## Screening crystals of space group I4/mmm by mean nearest-neighbour distance

Out of 11 crystals of space group I4/mmm, we want one whose mean nearest-neighbour distance comes to 2.4275 Å, with a tolerance of 0.0200 Å. The mean nearest-neighbour distance is computed with CHGNet 0.3.0 in the chgnet package, one candidate after another. The following table gives the known mean atomic mass for each candidate.

\begin{tabular}{lr}
\hline
candidate & mean atomic mass (u) \\
\hline
BaNi2As2 & 81 \\
FeN & 35 \\
SrNi2Ge2 & 70 \\
LuNi2Si2 & 70 \\
Ti3NbN4 & 37 \\
MnFe4 & 56 \\
Al2GaN3 & 28 \\
LaCo2B2 & 56 \\
Sr2SnO4 & 51 \\
BaMn2As2 & 79 \\
PrAg2Si2 & 83 \\
\hline
\end{tabular}

The choice is guided by what earlier results show for crystals of space group I4/mmm: where the mean atomic mass is higher, the mean nearest-neighbour distance is mostly larger as well. The first candidate is Sr2SnO4, and its mean nearest-neighbour distance comes out as 2.1647 Å. Too low. We pick SrNi2Ge2, whose mean atomic mass is higher at 70 u, and obtain 2.5667 Å. That is too high, so we move to a crystal with a lower mean atomic mass: MnFe4, at 56 u. It gives 2.4403 Å. This crystal meets the target of 2.4275 Å within the tolerance, so we stop after three runs.